## A crystal with a chosen Debye temperature from among crystals that contain hafnium

We seek, among 13 crystals that contain hafnium, a crystal with a Debye temperature of 510.67 K to within 10.00 K. Each candidate is calculated in turn with PET-OMAD-S, using UPET 0.3.1.

The table below lists the mean atomic mass, already known, for each of the candidates.

| candidate | structure | mean atomic mass (u) |
|---|---|---|
| ScHfRu2 | P4/mmm | 106.40 |
| HfV2B6 | R-3m | 38.36 |
| Hf4Ta2CN5 | P-3m1 | 96.49 |
| ZrHfTi2Si4Ge4 | C2 | 64.03 |
| Zr2Hf5C7 | C2/m | 82.78 |
| HfMoCN | P-3m1 | 75.11 |
| HfTiMoN3 | P3m1 | 60.72 |
| Sr2Hf2Pb2Bi | Cc | 165.09 |
| Zr2Hf5N7 | C2/m | 83.78 |
| Zr3Hf3SiC2N3 | Cm | 75.27 |
| Hf2TiNb3N6 | P3m1 | 63.97 |
| Zr3Hf3WN7 | I4mm | 77.93 |
| Zr3Hf3N8 | Imm2 | 65.80 |

Earlier results for crystals that contain hafnium show that those with a higher mean atomic mass mostly have a lower Debye temperature. This guides the choice among the candidates.

A first calculation, for ScHfRu2, gives 341.49 K.

Being too low, this points towards a lower mean atomic mass. The candidate HfMoCN, with a mean atomic mass of 75.11 u, gives 548.79 K.

On a linear estimate from the last two results, the target corresponds to a mean atomic mass of roughly 80.86 u. The closest remaining candidate is Zr2Hf5C7, at 82.78 u, which yields 529.33 K.

The last two results, read as a straight line, place the target at a mean atomic mass of about 90.13 u. This points to Zr2Hf5N7, the nearest of the remaining candidates at 83.78 u, which gives 515.63 K.

With this value inside the tolerance, the crystal in question has been found.